Task: among 8 crystals of space group P2 that contain oxygen, find one with a mean nearest-neighbour distance of 1.87 Å, within 0.01 Å. Each candidate is calculated in turn with PBE in VASP 6.6.1. Known values of the mean atomic mass for all candidates:

| candidate | mean atomic mass (u) |
|---|---|
| AlCuW2O8 | 48.85 |
| InCuW2O8 | 56.17 |
| MgCuW2O8 | 48.63 |
| AlCuMo2O8 | 34.20 |
| Li2ZnGe2O6 | 29.14 |
| GaCuW2O8 | 52.41 |
| LaYTaNbO8 | 52.47 |
| ZnCdW2O8 | 56.12 |

We choose by mean atomic mass. For crystals of space group P2 that contain oxygen, a higher mean atomic mass has mostly gone with a larger mean nearest-neighbour distance. Start with MgCuW2O8. The result is 1.89 Å. This is too high, so we need a lower mean atomic mass. AlCuMo2O8 has 34.20 u. Its result is 1.87 Å. The result meets 1.87 Å. This is the crystal we sought, found after two runs.